**Screening of films that contain aluminium for a target band gap**

From a set of 12 films that contain aluminium, a crystal with a band gap of 0.656 eV, within 0.090 eV, is to be found by successive PBEsol calculations with VASP 6.6.1. The following table lists the candidates together with their mean nearest-neighbour distance, taken from earlier calculations.

| candidate | crystal structure | film | mean nearest-neighbour distance (Å) |
|---|---|---|---|
| Al4SbAs2P(11-20) | R3m | 4.1 Å | 2.398 |
| Al3In2As2P3(11-20) | R3m | 4.0 Å | 2.368 |
| MnAlGe(100) | P4/nmm | 5.8 Å | 2.481 |
| LaAlO3(11-20) | R-3c | 5.4 Å | 1.941 |
| AlInO3(11-20) | R3m | 9.7 Å | 1.897 |
| Al2In3As3P2(010) | Cm | 6.2 Å | 2.442 |
| NbAlO4(010) | P2_12_12 | 7.4 Å | 1.863 |
| GaAlAs2(11-20) | – | 8 Å, As at the surface | 2.438 |
| Al3P2N(11-20) | P3m1 | 7.2 Å | 2.090 |
| ScAlN2(001) | I4_1/amd | 6.3 Å | 2.048 |
| Al5Cu2(110) | – | 10 Å, Cu at the surface | 2.493 |
| Al2Ni(11-20) | P-3m1 | 7.0 Å | 2.388 |

The choice of candidates is guided by earlier results for films that contain aluminium, in which those with a larger mean nearest-neighbour distance mostly show a smaller band gap. Calculation of the first candidate, Al5Cu2(110), gives 0.000 eV. The value falls short of the target, so a candidate with a smaller mean nearest-neighbour distance is chosen. For Al3In2As2P3(11-20) (2.368 Å), 1.878 eV is obtained. From a straight line through the two most recent results, a mean nearest-neighbour distance of about 2.449 Å is expected to meet the target. Al2In3As3P2(010) (2.442 Å) comes closest among those left and gives 0.470 eV. Linear estimation based on the last two results indicates a mean nearest-neighbour distance of roughly 2.432 Å. The candidate nearest to this, GaAlAs2(11-20) at 2.438 Å, results in 1.002 eV. The search was concluded without a match. Based on the results obtained and the selection rule applied, the sought crystal is expected to have a mean nearest-neighbour distance between 2.438 Å and 2.442 Å, but no untried candidate falls within this interval. The closest result, 0.470 eV, was obtained for Al2In3As3P2(010).